**Selection of crystals of two elements by band gap**

The question was which of 8 crystals of two elements had a band gap of 1.772 eV, within 0.100 eV. It was answered by optB88-vdW calculations in SIESTA, one candidate after another. Each candidate's mean atomic mass was known beforehand, as listed here.

\begin{tabular}{lrr}
\hline
candidate & structure & mean atomic mass (u) \\
\hline
PbTe & NiAs type & 167 \\
CdCl2 & CdI2 type & 61 \\
HgCl2 & R-3m & 90 \\
TaO2 & P6\_3/mmc & 71 \\
SiSe2 & Cc & 62 \\
MgAg3 & Cu3Au type & 87 \\
HfO2 & C2/m & 70 \\
InAg3 & I4/mmm & 110 \\
\hline
\end{tabular}

Candidates were chosen using a trend seen in earlier results for crystals of two elements, where a higher mean atomic mass mostly came with a smaller band gap. First, MgAg3 was calculated, giving 0.000 eV. Since the value was too low, SiSe2 was calculated next, as its mean atomic mass of 62 u was lower. The result was 1.802 eV. With this, the crystal matching 1.772 eV had been found, after two runs.